Calculations with PBEsol in VASP are used to find the biaxial strain in the (001) plane at which the density of Al4CoCu2Ir (P4mm) equals 8.03 g/cm³ to within 0.01 g/cm³. The search is confined to -2.4, -1.2, 0, +1.2 and +2.4 %, since runs are possible at these settings only.

The initial calculation is made at −2.4 % and returns 8.05 g/cm³. The result so far is too high, and stretching a crystal usually lowers its density. On that basis the search continues with 0 %, which returns 7.99 g/cm³. The last two runs, joined by a straight line, point to roughly −1.6 %. Run at −1.2 %: 8.03 g/cm³. This is within tolerance of the target, and the search ends.